Calculations with PBEsol in VASP 6.6.1 were used to find the pressure at which the elastic constant C33 of TaAs (I4_1md) came to 292.7 GPa, to within 3.0 GPa. Runs were available for 0, 4, 8 and 12 GPa, and only for these.

The first run, at 12 GPa, gave 309.8 GPa.

With the first run at the end of the range and its value too high, only one direction was left to search. The run at 8 GPa followed and returned 293.4 GPa. The result lay within the tolerance of the target, so no further runs were made.